# The pressure required for a given band gap of AlAgS2 (I-42d)

The band gap of AlAgS2 (I-42d) depends on the pressure. The setting at which it reaches 2.157 eV, within 0.007 eV, is located here by calculations with OFR2 in VASP. Only the settings 0, 1, 2 and 3 GPa are accessible to calculation.

A first calculation at 0 GPa yields 2.067 eV. The search began at a setting at the edge of the range, where the value proved too low. This leaves settings on a single side, of which 2 GPa comes next. Its result is 2.157 eV. The deviation from the target is within the tolerance, and the search ends here.